Which of 8 crystals of three elements has a band gap of 2.2 eV, within 0.1 eV? We calculated the band gap for one candidate at a time with HSE06 in PySCF. The crystal structures had been relaxed beforehand with PBEsol.

For all candidates the mean atomic mass is already available:

| candidate | mean atomic mass (u) |
|---|---|
| YCuO2 (P6_3/mmc) | 46.11 |
| Pb2TeSe (P-4m2) | 155.24 |
| HfSiO4 (Cmmm) | 45.10 |
| Pb2SeS (P4/mmm) | 131.36 |
| BaAgBi (P6_3/mmc) | 151.39 |
| LaScO3 (cubic perovskite) | 46.37 |
| SnSiO4 (Cmmm) | 35.13 |
| KCdBi (P4/nmm) | 120.16 |

The choice is guided by earlier results for crystals of three elements: in these, a higher mean atomic mass usually comes with a smaller band gap. The first candidate is BaAgBi, with a band gap of 0.0 eV. That is too low, so next is a crystal with a lower mean atomic mass: LaScO3, at 46.37 u. It gives 4.0 eV. Above the target, hence a higher mean atomic mass: KCdBi, with 120.16 u, gives 0.0 eV. The closest result was 4.0 eV, obtained for LaScO3. That is not close enough, as the results and the guiding rule indicate a mean atomic mass between 46.37 u and 120.16 u, and no candidate left untried lies in that range. The search therefore closes without a result.